Using UPET 0.3.1 with PET-OMat-S, runs for LaSb5O12 (R-3m) at different values of biaxial strain in the (0001) plane are made until the volume per atom comes within 0.020 Å³ of 14.842 Å³. We can run at 0, +0.5, +1 and +1.5 %, with nothing in between.

The search starts at 0 %, which gives 14.649 Å³.

Current result is too low, and stretching a crystal usually gives it more volume. That points to +0.5 %, which comes out at 14.749 Å³.

The target should fall at about +0.96 %, going by a straight line through the last two runs. +1 % is the nearest available choice and gives 14.852 Å³.

This meets the tolerance. Search finished.